## Picking one of the crystals that contain tin by its volume per atom

We have 15 crystals that contain tin. We want one with a volume per atom of 13.41 Å³, give or take 0.80 Å³. Each candidate is calculated in turn, using HSE06 in VASP.

We already know the mean atomic mass for every candidate. Here it is:

<table>
<tr><th>candidate</th><th>mean atomic mass (u)</th></tr>
<tr><td>GeSn2 (fluorite)</td><td>103.3</td></tr>
<tr><td>Sn3PbTe4 (Pm-3m)</td><td>134.2</td></tr>
<tr><td>SrSnS3 (cubic perovskite)</td><td>60.5</td></tr>
<tr><td>Si7Sn (Pmm2)</td><td>39.4</td></tr>
<tr><td>BaCaSn2O6 (P4/mmm)</td><td>51.1</td></tr>
<tr><td>MgAg2SnTe4 (I-42m)</td><td>108.6</td></tr>
<tr><td>Cs2Sn2O3 (R-3m)</td><td>78.7</td></tr>
<tr><td>Sn4TeSeS6 (R3m)</td><td>72.8</td></tr>
<tr><td>ZnSnO3 (I4/mcm)</td><td>46.4</td></tr>
<tr><td>Sn4S7O (R3m)</td><td>59.6</td></tr>
<tr><td>Ga2CdSnAs4 (I-42m)</td><td>83.8</td></tr>
<tr><td>MgSnO3 (Cmcm)</td><td>38.2</td></tr>
<tr><td>ZnAg2SnS4 (I-42m)</td><td>66.0</td></tr>
<tr><td>GeSn3Te4 (R3m)</td><td>117.4</td></tr>
<tr><td>Ca2SnO4 (I4/mmm)</td><td>37.6</td></tr>
</table>

Among crystals that contain tin, a higher mean atomic mass mostly goes with a larger volume per atom. This guides our choice.

Our first calculation is for MgSnO3. It gives 10.78 Å³. To bring the value up, the next candidate has a higher mean atomic mass: BaCaSn2O6 (51.1 u). The result is 13.48 Å³. That does it. BaCaSn2O6 gives 13.48 Å³ and meets the target of 13.41 Å³, after two runs.